# Searching crystals of space group Pm for a target density

Which of 12 crystals of space group Pm has a density of 4.99 g/cm³, within 0.07 g/cm³? We compute the density one candidate at a time with r2SCAN in VASP 6.6.1. Candidates and their mean atomic mass, known beforehand:

```
candidate	mean atomic mass (u)
In4SbAs3	101
LaAl3N4	34
Ga4As3P	67
Al4SbN3	34
Al4Sb3N	61
LaB3N4	28
Ga3AlN4	37
Y3AlN4	44
Si5CN8	19
La3GaN4	68
Ga4SbP3	62
GaAl3N4	26
```

Earlier results show that, for crystals of space group Pm, the density is mostly higher when the mean atomic mass is higher. This guides which candidate comes next.

The search begins with Al4Sb3N, at 4.33 g/cm³. Since the value is too low, we pick La3GaN4 with its higher mean atomic mass (68 u) and obtain 5.92 g/cm³. A straight line through the last two results puts the target at a mean atomic mass of about 64 u. Closest among those left is Ga4SbP3 (62 u), which gives 4.61 g/cm³. A linear estimate from the last two results points to a mean atomic mass near 64 u, so we take Ga4As3P (67 u), the nearest remaining, and get 5.02 g/cm³. The target, 4.99 g/cm³, is met within tolerance, so the search ends with this crystal after four runs.